### Dependence of the band gap of Rb2SnBr6 (Fm-3m) on pressure

For Rb2SnBr6 (Fm-3m), the pressure that gives a band gap of 0.84 eV within 0.02 eV is determined with PBEsol, using FLEUR. The available settings are limited to 0, 1, 2, 3 and 4 GPa.

The first run, at 0 GPa, gives 1.12 eV.

2 GPa was chosen next and gave 0.83 eV. It was selected because the first run, made at an extreme setting, gave a value that was too high, which leaves only the settings on one side. The target of 0.84 eV is thereby met within the tolerance. No further runs are needed.